The question is at which biaxial strain in the (0001) plane the density of FeCo (WC type) reaches 8.545 g/cm³, to within 0.008 g/cm³. Calculations with VASP at the PBE level are used to answer it. Calculations are, however, available only at -1.5, -1, -0.5 and 0 %, so the answer must be drawn from these settings alone.

The calculation at 0 % returns 8.390 g/cm³. -1 % is the setting taken next. The reasoning is straightforward: the value is at present too low, and stretching a crystal usually lowers its density. At -1 % the calculation gives 8.490 g/cm³. On a linear estimate, the target should be met at approximately -1.55 %. The closest setting on offer is -1.5 %, and there the result is 8.550 g/cm³. This falls within the tolerance, and the search concludes after three runs.